This brief seeks the strain along [100] under uniaxial stress that brings the transverse strain of La2AlInSiGe (Imm2) to 0.442 % within 0.050 %, using PET-OMat-S in UPET. The available settings are limited to -1.5, -0.75, +0.75 and +1.5 %.

Starting at -0.75 % gives 0.216 %. So far the value is too low. It is known that a crystal that is stretched in one direction usually shrinks across it. Accordingly, -1.5 % is tried next and gives 0.458 %. This is within the tolerance, so the search ends. Interpolation between the runs puts exactly 0.442 % at about -1.450 %.